Adjusting strain along [111] under uniaxial stress to reach a target volume per atom in PbTe (rock salt)

This search looks for the strain along [111] under uniaxial stress that brings the volume per atom of PbTe (rock salt) to 35.62 Å³ within 0.02 Å³. All runs use PBE in VASP. Runs are possible only at the following settings: -1.5, -0.75, 0, +0.75 and +1.5 %.

At 0 %, the first result is 35.44 Å³. The value so far is too low. Because stretching a crystal usually gives it more volume, the next run uses +1.5 %, which gives 35.61 Å³. With this result inside the tolerance, no further runs are needed.